We search 9 crystals of four elements for a minimum direct gap of 2.713 eV within 0.100 eV, calculating each candidate separately with HSE06 in VASP. The crystal structures come from an earlier relaxation with PBE. We already know the mean atomic mass of every candidate, as the following table shows.

<table>
<tr><th>candidate</th><th>structure</th><th>mean atomic mass (u)</th></tr>
<tr><td>ScAlInN3</td><td>P3m1</td><td>38</td></tr>
<tr><td>ScGaInN3</td><td>P3m1</td><td>45</td></tr>
<tr><td>Zr2HfTiO8</td><td>Cm</td><td>45</td></tr>
<tr><td>Zr2SiGeO8</td><td>I-4</td><td>34</td></tr>
<tr><td>SrGaSnH</td><td>P3m1</td><td>69</td></tr>
<tr><td>Li2NbBiO6</td><td>Amm2</td><td>41</td></tr>
<tr><td>Zr2HfTiO8</td><td>P-4m2</td><td>45</td></tr>
<tr><td>GaIn3Sb3P</td><td>Pmm2</td><td>101</td></tr>
<tr><td>ZrHfTi2O8</td><td>P422</td><td>41</td></tr>
</table>

This trend holds for crystals of four elements in earlier results: as the mean atomic mass gets higher, the minimum direct gap mostly gets smaller. It guides which candidate comes next.

First, we calculate GaIn3Sb3P and obtain 0.157 eV.

That is too low, so the next candidate has a lower mean atomic mass: SrGaSnH, at 69 u. It gives 1.042 eV.

The result falls short of the target. We pick ScGaInN3, with a lower mean atomic mass of 45 u, and obtain 2.675 eV.

The result falls within the tolerance of the target, so this crystal is the one sought, found after three runs.